We look among 11 crystals that contain titanium for one with a minimum direct gap of 2.653 eV, to within 0.100 eV. Each candidate is calculated separately with PBE in SIESTA. Structural relaxation was done separately, with LDA, ahead of the calculations reported here.

We already have the mean atomic mass for all candidates, as listed here.

| candidate | structure | mean atomic mass (u) |
|---|---|---|
| ZrHf4TiSi2O16 | P-4m2 | 48.55 |
| Ba2HfTiO6 | P4/mmm | 59.70 |
| TiTl4SnF12 | P-3m1 | 67.34 |
| Ti3SiC4 | P-43m | 27.47 |
| Sr2TiSnO6 | P4mm | 43.78 |
| Hf4TiSi2SnO16 | P-4m2 | 49.70 |
| TiSi7C8 | P3m1 | 21.28 |
| ZrTiO4 | P2_1 | 33.85 |
| BaSrTi2O6 | P4/mmm | 41.67 |
| Sr2CaTi3O9 | Cmmm | 33.53 |
| Mg2TiO4 | P4_122 | 22.92 |

Earlier results for crystals that contain titanium show that those with a higher mean atomic mass mostly have a larger minimum direct gap. We use this to guide the choice of the next candidate.

First up is TiTl4SnF12, with a calculated minimum direct gap of 3.711 eV. Since the value is too high, the next choice is Hf4TiSi2SnO16, whose mean atomic mass of 49.70 u is lower. It yields 3.878 eV. Hf4TiSi2SnO16 did not follow the rule of thumb and moved the result away from the target. We continue, keeping in mind that mean atomic mass is not the whole story. Since the value is too high, the next choice is Sr2CaTi3O9, whose mean atomic mass of 33.53 u is lower. It yields 2.280 eV. The last two results, joined by a straight line, indicate a mean atomic mass of about 37.30 u. The next candidate is therefore ZrTiO4, whose mean atomic mass of 33.85 u is closest, and the calculation gives 2.661 eV. This is close enough to the target, and the search among the candidates ends here after four runs.